**Selecting from films with (11-20) faces by ionisation energy**

Sought among 10 films with (11-20) faces: an ionisation energy of 5.26 eV, within 0.10 eV. Candidates are calculated one at a time with HSEsol in VASP. Before these calculations, all structures were relaxed with PBE. From previous calculations, the candidates have the following band gaps:

| candidate | crystal structure | film | band gap (eV) |
|---|---|---|---|
| Al2InP3(11-20) | P3m1 | 6.0 Å | 1.26 |
| MgAlGaO4(11-20) | R3m | 7.9 Å | 3.92 |
| Y3C2I(11-20) | P-3m1 | 5.6 Å | 0.28 |
| Lu2Sc2BiSb2P(11-20) | – | 9 Å, P at the surface | 0.64 |
| CdS(11-20) | NiAs type | 11.5 Å | 2.26 |
| SnPbTeS(11-20) | R3m | 6.6 Å | 0.78 |
| LaYCu2O4(11-20) | – | 8 Å, Y at the surface | 3.78 |
| Al2GaSbAs2(11-20) | P3m1 | 8.4 Å | 1.53 |
| MgZnO2(11-20) | R3m | 8.2 Å | 3.44 |
| Ge2SnTeSe2(11-20) | P3m1 | 4.1 Å | 1.53 |

Among films with (11-20) faces, those with a larger band gap have mostly had a higher ionisation energy in earlier results, which guides the search.

1. Al2InP3(11-20) first. Its ionisation energy comes out as 6.05 eV.
2. The value is above the target, so the next candidate has a smaller band gap. This is Y3C2I(11-20) (0.28 eV), which gives 3.22 eV.
3. Linear estimate for band gap: about 0.99 eV. Next SnPbTeS(11-20), the nearest remaining at 0.78 eV: 4.80 eV.

Search ended without a match after three runs. The results so far and the search rule place the wanted band gap between 0.78 eV and 1.26 eV, but no untried candidate falls in that range. Closest result: SnPbTeS(11-20), with 4.80 eV.